At which pressure does the lattice parameter c of LaNi5 (P6/mmm) reach 3.9171 Å, within 0.0040 Å? Calculations with SevenNet-l3i5 in SevenNet 0.13.0 answer this. The possible settings are 0, 4, 8 and 16 GPa, and no others.

First result: 3.9672 Å, at 0 GPa. 4 GPa is run next, because the value is too high and pressure usually shortens the lattice parameters. It gives 3.9409 Å.

A straight line through the last two runs reaches the target near 7.6 GPa. The nearest available setting, 8 GPa, gives 3.9190 Å. This lies close enough to the target of 3.9171 Å, and the search is complete after three runs.